We seek, among 12 crystals that contain silicon, a crystal whose minimum direct gap equals 8.3 eV to within 0.3 eV. Each candidate is computed in turn with GLLB-SC in GPAW. Geometry relaxation had been carried out with PBEsol before these calculations.

Known values of mean atomic mass for all candidates are given in the following table.

<table>
<tr><th>candidate</th><th>structure</th><th>mean atomic mass (u)</th></tr>
<tr><td>Si3Ge3N8</td><td>Cc</td><td>30</td></tr>
<tr><td>ZnSiN2</td><td>R-3m</td><td>30</td></tr>
<tr><td>Si7Sn3</td><td>Imm2</td><td>55</td></tr>
<tr><td>HfSi2C3</td><td>P6_3mc</td><td>45</td></tr>
<tr><td>SiSe2</td><td>Cc</td><td>62</td></tr>
<tr><td>Ti4PdPt3Si4</td><td>P-43m</td><td>83</td></tr>
<tr><td>ZrHfSi2O8</td><td>I-4</td><td>38</td></tr>
<tr><td>SiGe2Sn</td><td>I-42d</td><td>73</td></tr>
<tr><td>SiGeO4</td><td>I-4</td><td>27</td></tr>
<tr><td>ZrSi5N8</td><td>R-3m</td><td>25</td></tr>
<tr><td>Si2SnO6</td><td>C222</td><td>30</td></tr>
<tr><td>SiSnSe4</td><td>C2</td><td>77</td></tr>
</table>

Within crystals that contain silicon, previous results link a higher mean atomic mass mostly to a smaller minimum direct gap. The next candidate is chosen with this in mind.

First in line is Ti4PdPt3Si4, with a minimum direct gap of 1.4 eV.

Next is SiGeO4, whose mean atomic mass of 27 u is lower. Its result is 8.4 eV.

Since this agrees with the target of 8.3 eV, the search ends with this crystal.